### Ta2C (CdI2 type): determination of the biaxial strain in the (0001) plane that yields a specified density

Calculations with PBEsol in VASP 6.6.1 were used to establish at which biaxial strain in the (0001) plane the density of Ta2C (CdI2 type) comes to 15.61 g/cm³, with a tolerance of 0.05 g/cm³. Runs can be carried out at -3.6, -2.4, -1.2 and 0 % and at no other settings.

The first setting tested was -2.4 %, giving 15.71 g/cm³. Because stretching a crystal usually lowers its density, a result that is too high indicates on which side the next setting lies. -1.2 % was therefore run, giving 15.44 g/cm³. No setting meets the target. The target of 15.61 g/cm³ lies between the results for the neighbouring settings -2.4 % and -1.2 %, but neither is within the tolerance. The closest result, 15.71 g/cm³, was obtained with -2.4 %. Linear interpolation between the two results reaches the target at about -2.0 %.